For ScAl2InN4 (P3m1), the biaxial strain in the (11-20) plane is varied until the volume per atom equals 12.95 Å³ within 0.02 Å³. Each run uses PBE in VASP 6.6.1. Only the settings -2.25, -1.5, -0.75 and 0 % are accessible to the calculations.

A first calculation at -0.75 % gives 12.82 Å³. With the result too low, the search turns to the side indicated by physics: stretching a crystal usually gives it more volume. Accordingly, 0 % is run next and returns 12.94 Å³. The target is met at 0 %, with 12.94 Å³, after two runs.